# The pressure at which MoS2 (R3m) reaches a chosen lattice parameter a

The task was to determine the pressure that brings the lattice parameter a of MoS2 (R3m) to 3.1780 Å within 0.0006 Å. I used MACE-MPA-0+D3(BJ) in MACE for this. Runs are possible only at the following settings: 0, 0.5, 1 and 2 GPa.

I began at 0 GPa, which gave 3.1812 Å. With the result too high, I relied on the fact that pressure usually shortens the lattice parameters. That points towards 0.5 GPa, which gave 3.1782 Å. As this is within the tolerance, no further runs were needed. The search took two runs in total.